**A search of crystals that contain magnesium by effective electron mass**

Among 10 crystals that contain magnesium, I searched for one with an effective electron mass of 0.181 mₑ, within 0.020 mₑ. The calculations used BEEF-vdW in VASP, one candidate per run.

From earlier calculations we have the minimum direct gap for each candidate:

| candidate | structure | minimum direct gap (eV) |
|---|---|---|
| MgSnPbS3 | P3m1 | 0.8 |
| MgSn3C4N8 | R-3m | 2.1 |
| Mg2Sc2Te2S3 | P-3m1 | 2.0 |
| MgCdSn2P4 | I-4 | 0.8 |
| Mg2AlAgSe4 | I-42m | 1.9 |
| MgCdGe2P4 | I-4 | 1.2 |
| Mg2NbAlO6 | Fm-3m | 1.7 |
| MgBeSi2As4 | I-4 | 1.3 |
| Mg2Al2Te2S3 | P-3m1 | 2.9 |
| MgBeGe2As4 | I-4 | 0.6 |

For crystals that contain magnesium, earlier results link the two properties. Those with a larger minimum direct gap mostly have a larger effective electron mass. I picked candidates on that basis. The first candidate is MgSn3C4N8. Its effective electron mass comes out as 0.624 mₑ. The result is above the target. I moved to a crystal with a smaller minimum direct gap, Mg2AlAgSe4 with 1.9 eV. It comes out at 0.175 mₑ. So this is the crystal that meets 0.181 mₑ.